### A search over the pressure for the effective electron mass of AlB3N4 (Imm2)

This section determines the pressure for which AlB3N4 (Imm2) attains an effective electron mass of 0.626 mₑ, to within 0.006 mₑ, using PBE+D3(BJ) calculations in VASP 6.6.1. Only the settings 0, 0.5, 1 and 2 GPa are available for the runs.

Starting at 0 GPa, the calculation returns 0.660 mₑ.

With the first run at an extreme setting and its value too high, all remaining choices lay on one side. Of these, 1 GPa was taken next. Its result was 0.593 mₑ.

A linear estimate from the last two points puts the target at roughly 0.51 GPa. The next run is therefore made at 0.5 GPa, the nearest available setting, and gives 0.623 mₑ.

The value now agrees with the target of 0.626 mₑ within the tolerance, and the search is complete after three runs.